We look among 10 films that contain indium for one whose electron affinity equals 4.918 eV to within 0.020 eV. Each candidate in turn receives an LDA calculation in CP2K 2026.2. We take the crystal structures from relaxations carried out beforehand with PBEsol.

The table below lists the band gap for every candidate, taken from earlier calculations.

| candidate | crystal structure | film | band gap (eV) |
|---|---|---|---|
| AlGa2InSb4(11-20) | P3m1 | 11.0 Å | 0.85 |
| AlGaInSb2P(110) | C222_1 | 17.2 Å | 0.75 |
| GaInAsN(11-20) | P3m1 | 5.6 Å | 0.39 |
| InTlTe2(101) | I4/mcm | 5.4 Å | 0.82 |
| Ga2InSbAs2(11-20) | P3m1 | 4.2 Å | 1.28 |
| Al4InSb5(11-20) | R3m | 4.4 Å | 1.36 |
| Ga4InAs5(11-20) | R3m | 4.1 Å | 1.49 |
| AlIn2Sb2P(11-20) | P3m1 | 8.7 Å | 0.86 |
| GaIn2As3(100) | I-4m2 | 8.4 Å | 0.77 |
| Al2In2As3P(010) | Cm | 8.2 Å | 1.15 |

The choice of the next candidate follows a trend seen in earlier results for films that contain indium: a larger band gap mostly comes with a smaller electron affinity. For GaIn2As3(100), our first candidate, the calculation yields 4.154 eV. This result is too low, so we turn to a crystal with a smaller band gap: GaInAsN(11-20), whose band gap is 0.39 eV. It gives 4.914 eV. Here the result agrees with the target of 4.918 eV, which identifies this crystal as the one sought.